Crystals with the zinc-blende structure: picking one by its density

We have 13 crystals with the zinc-blende structure and want one whose density is 4.2 g/cm³, give or take 0.3 g/cm³. We calculate the density for one candidate after another with r2SCAN in the unnamed code. The mean atomic mass is known for each crystal, and we list it below:

```
candidate,mean atomic mass (u)
CdS,72.2
MgS,28.2
LiF,13.0
NbP,61.9
GaIn,92.3
OsSe,134.6
PtTe,161.3
AuBi,203.0
TiO,31.9
IrBi,200.6
WS,108.0
GaN,41.9
SbP,76.4
```

Among crystals with the zinc-blende structure, a higher mean atomic mass mostly goes with a higher density, judging by earlier results. That guides our choice here. We begin with IrBi and get 11.9 g/cm³. The result is above the target, so we go for a lower mean atomic mass. With NbP, at 61.9 u, we get 4.8 g/cm³. A straight line through the last two results puts the target at a mean atomic mass of about 50.2 u. Of the crystals left, GaN comes nearest, at 41.9 u, and gives 6.1 g/cm³. That goes against the rule of thumb: GaN takes us away from the target. Clearly mean atomic mass isn't the whole story, so we continue. Since we're above the target, we try LiF, with its lower mean atomic mass of 13.0 u. It gives 2.2 g/cm³. The linear estimate from our last two results points to a mean atomic mass of about 27.8 u. We take MgS, nearest at 28.2 u, and get 2.1 g/cm³. The result for MgS moves away from the target, against the rule of thumb, so mean atomic mass is not all that matters. We keep searching. Since we're below the target, we try TiO, with its higher mean atomic mass of 31.9 u. It gives 4.3 g/cm³. This crystal fits 4.2 g/cm³, and the search ends here after six runs.